The question: at which share of Ge replaced by Hf does the lattice parameter c of Ge3SnO8 (P2) reach 4.91 Å, within 0.01 Å? Calculations with PBEsol in VASP answer it. Only the settings 0, 33.3, 66.7 and 100 % are open to us.

The starting point is 100 %. There the value is 5.19 Å.
The search starts at the edge of the range of settings. That first value is already too high. So every remaining candidate lies on one side. Next comes 66.7 %. The result is 5.08 Å.
A linear estimate from the last two runs points to about 15 %. The closest setting we can use is 0 %. The result there is 4.91 Å.
The target is reached at 0 %, with 4.91 Å. This took three runs.